Aim: find the shear strain between [11-20] and [1-100] at which the mean nearest-neighbour distance of LaYO3 (P-3m1) reaches 2.3194 Å, within 0.0005 Å. Calculations with PET-OMAD-S in UPET answer this. The choice of setting is limited to 0, +1.12, +2.25 and +3.38 %.

First run at 0 %. Result: 2.3265 Å. Run 1 was at an end of the available range. The value was too high. The search continues on the one remaining side. Setting +1.12 % gives 2.3215 Å.

The last step went the right way, but not far enough. The next run is at +3.38 %. It gives 2.3169 Å. A linear estimate from the last two runs gives about +2.2 %. The run is made at +2.25 %, the nearest setting. Result: 2.3193 Å. This is within the tolerance. The search ends.

The table lists all runs in the order in which they were made.

```
strain (%)  mean nearest-neighbour distance (Å)
0                                        2.3265
1.12                                     2.3215
3.38                                     2.3169
2.25                                     2.3193
```